The goal is a mean nearest-neighbour distance of 1.8641 Å, with a tolerance of 0.0300 Å, among 9 crystals of four elements. We work through them one by one with PBEsol calculations in VASP 6.6.1. For each candidate the mean atomic mass is already available, as listed below.

| candidate | mean atomic mass (u) |
|---|---|
| Ti2TaNbN4 (R3m) | 53.20 |
| SiGe2SnO8 (P2) | 35.00 |
| FeCoNiCu (Pmm2) | 59.25 |
| CsLaTi2Se6 (P-6m2) | 84.14 |
| Co4Ru2WMo (Amm2) | 89.71 |
| KHf2InSe6 (Amm2) | 98.47 |
| RbLaAu4O8 (I-4) | 81.45 |
| HfTi2Pb3S9 (Cmmm) | 78.96 |
| TiSiN2O (Cm) | 23.99 |

Earlier results for crystals of four elements show that those with a higher mean atomic mass mostly have a larger mean nearest-neighbour distance. That gives us a way to choose the next candidate. The first candidate is HfTi2Pb3S9, which gives 2.4681 Å. Since that's too high, we look for a lower mean atomic mass. For TiSiN2O the mean atomic mass is 23.99 u, and the result is 1.7220 Å. A linear estimate from the last two results points to a mean atomic mass of roughly 34.46 u. So we take SiGe2SnO8, whose mean atomic mass is 35.00 u, and get 1.8462 Å. That is within the tolerance, so this crystal is the one we were looking for, found after three runs.